Goal: among 12 crystals that contain gallium, find one whose Debye temperature is 355.66 K, allowing 10.00 K either way. We run AM05 in VASP for one candidate at a time. We already have the mean atomic mass for each candidate, so we list it here:

| candidate | structure | mean atomic mass (u) |
|---|---|---|
| GaInCu2O4 | P-3m1 | 46.95 |
| GaSb | zinc blende | 95.74 |
| AlGa2Sb3 | I-4m2 | 88.62 |
| GaN | P6_3/mmc | 41.87 |
| GaN | wurtzite | 41.87 |
| AlGa2As3 | I-4m2 | 65.20 |
| GaN | zinc blende | 41.87 |
| ScGa3 | Cu3Au type | 63.53 |
| ScGaCu2O4 | P-3m1 | 38.22 |
| GaAs | zinc blende | 72.32 |
| GaIr3 | Cu3Au type | 161.60 |
| GaP | wurtzite | 50.35 |

Among crystals that contain gallium, a higher mean atomic mass has mostly gone together with a lower Debye temperature in earlier results, which helps guide the choice here.

1. The first candidate, GaN (wurtzite), gives 621.64 K.
2. To bring the value down, we choose a crystal with a higher mean atomic mass, namely GaSb (95.74 u). The result is 254.30 K.
3. A linear estimate from the last two results points to a mean atomic mass of roughly 80.88 u. The closest remaining candidate is AlGa2Sb3, at 88.62 u, which gives 265.15 K.
4. That is too low, so we pick a crystal with a lower mean atomic mass next: ScGa3, whose mean atomic mass is 63.53 u. It gives 352.62 K.

The result falls inside the tolerance, so this crystal is the one we were after.